The task is to find the biaxial strain in the (0001) plane at which GaN (wurtzite) has a mean nearest-neighbour distance of 1.9270 Å, allowing a deviation of 0.0010 Å. To do so, we perform calculations with PBEsol in VASP 6.6.1. It should be kept in mind that runs are possible at -1.5, -0.75, 0, +0.75 and +1.5 % and at no other settings.

We begin at 0 % and obtain 1.9450 Å.

The value so far is too high. We know that stretching a crystal usually moves its atoms apart, so the next setting to try is -1.5 %. It gives 1.9275 Å.

This is within the tolerance of the target, so the search ends here after two runs.